The biaxial strain in the (10-10) plane at which the density of Zr (hcp) reaches 6.40 g/cm³, within 0.01 g/cm³, was determined by calculations with PBE in VASP. Calculations are restricted to the settings 0, +1, +2 and +3 %, and no others can be run.

The search was started at 0 %, where 6.47 g/cm³ was obtained.

Because the result so far was too high and stretching a crystal usually lowers its density, +1 % was chosen next. It gave 6.40 g/cm³.

The tolerance is met by this value, so the search was concluded.